The aim was to find the biaxial strain in the (001) plane at which Ti2TaMoSi4 (Pmm2) attained a mean nearest-neighbour distance of 2.6488 Å within 0.0020 Å. Calculations were performed with PBE in GPAW 26.7.0. Only the settings -1.5, -0.75, 0, +0.75 and +1.5 % were available for the calculations.

A first calculation was performed at -1.5 % and yielded 2.5995 Å.

The result was too low, so the next setting was taken on the side indicated by the relation that stretching a crystal usually moves its atoms apart. 0 % was then calculated, giving 2.6233 Å.

A linear estimate based on the last two runs gave about +1.61 %, and the next calculation was made at the nearest setting, +1.5 %. It gave 2.6487 Å.

This met the target of 2.6488 Å within the tolerance, completing the search after three runs.